Which of 11 crystals that contain silicon has a mean nearest-neighbour distance of 1.986 Å, within 0.030 Å? Candidates are run in turn with PBEsol in the unnamed code.

The table below gives the mean atomic mass of every candidate, known in advance.

```json
[
  {"candidate": "YRh2Si2 (I4/mmm)", "mean atomic mass (u)": 70},
  {"candidate": "TiZn4SiO8 (F-43m)", "mean atomic mass (u)": 33},
  {"candidate": "ZrCd2SiO6 (Fm-3m)", "mean atomic mass (u)": 44},
  {"candidate": "Si9Ge5 (R3m)", "mean atomic mass (u)": 44},
  {"candidate": "Ni2Pt2SiGe (P4mm)", "mean atomic mass (u)": 101},
  {"candidate": "PdPt3Si4 (Cc)", "mean atomic mass (u)": 100},
  {"candidate": "NiPt2IrSi4 (Pm)", "mean atomic mass (u)": 94},
  {"candidate": "W2MoSi4Ge2 (Cm)", "mean atomic mass (u)": 80},
  {"candidate": "Mg3ZnSiSnO8 (R3m)", "mean atomic mass (u)": 30},
  {"candidate": "SiC (I-4m2)", "mean atomic mass (u)": 20},
  {"candidate": "W2SiC (R-3m)", "mean atomic mass (u)": 102}
]
```

Earlier results for crystals that contain silicon show that those with a higher mean atomic mass mostly have a larger mean nearest-neighbour distance. This guides the choice of candidates. Mg3ZnSiSnO8 is calculated first and gives 1.873 Å. Too low. Moving to a higher mean atomic mass, ZrCd2SiO6 (44 u) is calculated and yields 1.981 Å. The value agrees with 1.986 Å within tolerance, which identifies this crystal as the one being searched for.